At which shear strain between [010] and [001] does the mean nearest-neighbour distance of NiCuPd4Sn2 (Pmmm) come to 2.6932 Å, within 0.0007 Å? This is answered with calculations using r2SCAN in the unnamed plane-wave code. The choice is limited to 0, +1.5, +3 and +4.5 %, because runs were possible only at these settings.

We start at +3 %, which gives 2.6877 Å. The value is too low. Since a single run does not show the direction, a second run follows at +1.5 %, giving 2.6929 Å. This is within the tolerance, so the search ended after two runs.